This study addressed the share of P replaced by N required for a density of states near the Fermi level of 0.368 states/eV per atom in ZrP (rock salt), within 0.006 states/eV per atom. The density of states near the Fermi level was calculated with PBEsol using VASP. Only the settings 0, 25, 50, 75 and 100 % were available for the calculations.

The search began at 25 %, which gave 0.427 states/eV per atom. The value so far was too high, so a second calculation was performed at 0 % to determine the direction. This gave 0.433 states/eV per atom.

The previous step moved away from the target. A run on the opposite side, at 75 %, yielded 0.370 states/eV per atom. The target of 0.368 states/eV per atom was thus met within the tolerance, and no further runs were made.